Using the unnamed code with PBE, we calculate the maximum zone-centre phonon frequency without LO shift of 15 crystals that contain aluminium one at a time, until one reaches 357.9 cm⁻¹ within 10.0 cm⁻¹. Below, each candidate is listed with its bulk modulus from earlier calculations.

| candidate | bulk modulus (GPa) |
|---|---|
| AlGaInN3 (Cm) | 157.0 |
| LuSc2AlO6 (R3) | 176.8 |
| Al6BiSb5 (P-4m2) | 47.5 |
| YAlGa4N6 (Cm) | 159.8 |
| ScAlGa4N6 (Cm) | 166.6 |
| Al4SbAsP2 (Pm) | 67.5 |
| Al4P3N (R3m) | 92.8 |
| Sc4AlN5 (C2/m) | 202.9 |
| AlGa2SbAs2 (P3m1) | 54.5 |
| La2YAl3O9 (P-3m1) | 194.0 |
| AlInO3 (R3c) | 168.0 |
| GaAlP2 (P-4m2) | 79.8 |
| NbAl5 (P6_322) | 105.2 |
| Al2GaAsP2 (Imm2) | 75.5 |
| YScAlN3 (P3m1) | 189.9 |

Among crystals that contain aluminium, a higher bulk modulus has mostly gone with a higher maximum zone-centre phonon frequency without LO shift in earlier results, and the search uses this as a guide. The first candidate is ScAlGa4N6, with a maximum zone-centre phonon frequency without LO shift of 659.1 cm⁻¹. Above target, so we choose a lower bulk modulus. AlGa2SbAs2 (54.5 GPa) gives 352.7 cm⁻¹. That matches the target of 357.9 cm⁻¹, and the search among crystals stops here.